Runs with WC in Elk were carried out on TiSi (Cmmm) to find the biaxial strain in the (100) plane that gives a Fermi velocity of 4.353 ×10⁵ m/s, within 0.020 ×10⁵ m/s. Before the values were calculated, the structures were relaxed with PBEsol. The runs are limited to -2.4, -1.2, 0, +1.2 and +2.4 %, and no other settings can be calculated.

A first run was made at -2.4 %, giving 4.638 ×10⁵ m/s. The first run was made at an end of the available range, and the value obtained was too high. Only settings on one side therefore remain, and 0 % is used next. A value of 4.456 ×10⁵ m/s is obtained. According to a straight line through the last two points, the target lies at about +1.4 %. A run at the nearest setting, +1.2 %, yielded 4.364 ×10⁵ m/s. As the target is reached within the tolerance, the search is stopped. Three runs were made in all.